Using PET-OMat-S in UPET, the mean nearest-neighbour distance is calculated for candidates from 13 crystals of three elements in turn until one lies within 0.04 Å of 2.10 Å. The candidates and their known mean atomic mass are as follows.

```
candidate  structure  mean atomic mass (u)
ZrSiGe2         Amm2                 66.14
RbLaSe2         R-3m                 95.58
GePbI4          C2/m                131.24
Pb2TeSe         Pmmm                155.24
Mg4Ga2O7    P6_3/mmc                 26.82
TaBiSe4           Cm                117.64
YGa2N3          C2/c                 45.06
CdSn2Cl6       P-31m                 62.50
TiNbCo6       P4/mmm                 61.80
MgCd4S5        I-4m2                 63.42
BeSnSe2         R-3m                 71.42
Ge2SnSe3        Immm                 83.48
YTiFe4         F-43m                 60.03
```

Earlier results for crystals of three elements show that those with a higher mean atomic mass mostly have a larger mean nearest-neighbour distance. This guides the choice of the next candidate.

Pb2TeSe is calculated first and gives 3.15 Å.

To bring the value down, YTiFe4 is calculated next, with a lower mean atomic mass of 60.03 u. It yields 2.62 Å.

Since the value is above the target, a crystal with a lower mean atomic mass is chosen next. This is Mg4Ga2O7 (26.82 u), which gives 1.98 Å.

On a linear estimate, the target corresponds to a mean atomic mass of about 33.05 u. Among the candidates not yet tried, YGa2N3 is closest with 45.06 u. Its result is 2.11 Å.

The result matches the target of 2.10 Å within the tolerance, so this crystal is the one sought.